**Crystals that contain cadmium: selection of a crystal with a given net spin moment per atom**

For 8 crystals that contain cadmium, the task is to find one whose net spin moment per atom equals 0.19 μB within 0.03 μB, by calculating the net spin moment per atom of single candidates in VASP with r2SCAN.

Earlier calculations provide the mean nearest-neighbour distance for every candidate, as shown below.

```
candidate    structure  mean nearest-neighbour distance (Å)
Cs4CdNi3F12       R-3m                                2.235
CdCoO2          P4/mmm                                2.232
MgCdCo2O4           Pm                                1.990
VCdO3             Pnma                                1.976
ErCd         CsCl type                                3.216
Mn2Cd4Se3S3       P3m1                                2.527
CdCoO2          P4/nmm                                2.077
VCdO3             Cmmm                                1.893
```

Among crystals that contain cadmium, a larger mean nearest-neighbour distance has mostly been found together with a larger net spin moment per atom in earlier results, and the search is guided accordingly.

1. A first calculation for Mn2Cd4Se3S3 gave a net spin moment per atom of 0.83 μB.
2. To bring the value down, the search moved to a smaller mean nearest-neighbour distance: VCdO3 (Cmmm), with 1.893 Å, gave 0.20 μB.

The value falls within the tolerance, so the search was stopped at this crystal.